## Setting the band gap of ZnS (wurtzite) by varying the biaxial strain in the (11-20) plane

At which biaxial strain in the (11-20) plane does the band gap of ZnS (wurtzite) come to 2.687 eV, within 0.006 eV? This is determined with r2SCAN in Quantum ESPRESSO 7.5. Prior to these calculations, the structures had been relaxed with PBE. Calculations are available for -3.6, -2.4, -1.2 and 0 % only.

A first run at 0 % gives 2.587 eV. Since the value at the extreme setting was already too low, the search is limited to the settings on one side. -1.2 % is tried next and gives 2.634 eV.

The target is estimated at about -2.6 % by a straight line through the last two points. A run at -2.4 %, the nearest available setting, gives 2.673 eV. The change was in the right direction but too small. A run further on, at -3.6 %, gives 2.705 eV. The search ends without a match. Between the adjacent settings -3.6 % and -2.4 % the target of 2.687 eV is crossed, but both results are outside the tolerance. The nearest is -2.4 % with 2.673 eV, and interpolation suggests about -2.9 %.